**A search over share of Al replaced by Ga for a chosen lattice parameter a of AlAs (rock salt)**

Calculations with r2SCAN in the unnamed code were used to determine at which share of Al replaced by Ga the lattice parameter a of AlAs (rock salt) came to 5.2840 Å, within 0.0030 Å. Runs were possible at 0, 25, 50, 75 and 100 % and at no intermediate or further settings.

The first run, at 75 %, gave 5.3111 Å. Too high a value had been obtained, and with only one run the direction was unclear. At 100 %, the second run gave 5.3261 Å. Drawing a straight line through the last two results placed the target near 30 %. The closest setting available was 25 %, and it gave 5.2819 Å. That value was close enough to 5.2840 Å, and no further runs were made. In total the search took three runs.